# Which of the crystals of space group P2/m comes closest to a target effective hole mass?

Problem: among 12 crystals of space group P2/m, find one with an effective hole mass within 0.06 mₑ of 0.53 mₑ. Method: mBJ, in VASP 6.6.1, calculating one candidate after another. These calculations start from structures that had already been relaxed with PBEsol. From earlier calculations we already know the band gap of every candidate. These values are collected in the following table.

| candidate | band gap (eV) |
|---|---|
| Mg4TeSe2S | 1.687 |
| CaMgZn4As4 | 0.779 |
| YScAl2N4 | 1.601 |
| HfGeSn2O8 | 3.344 |
| KYSO | 3.520 |
| YSc2AlN4 | 1.227 |
| YSc5N6 | 0.909 |
| TaSbO5 | 1.971 |
| ScAl2GaN4 | 2.831 |
| YSc2Al3N6 | 1.691 |
| ScAlIn2N4 | 2.029 |
| Mg4ZnSnO6 | 1.300 |

We can be guided by a trend seen before in crystals of space group P2/m: those with a larger band gap mostly have a larger effective hole mass.

A calculation for ScAl2GaN4 comes first and yields 0.68 mₑ.

Since the value is too high, we look for a smaller band gap. ScAlIn2N4, at 2.029 eV, gives 0.53 mₑ.

That matches the target of 0.53 mₑ, and the search is complete.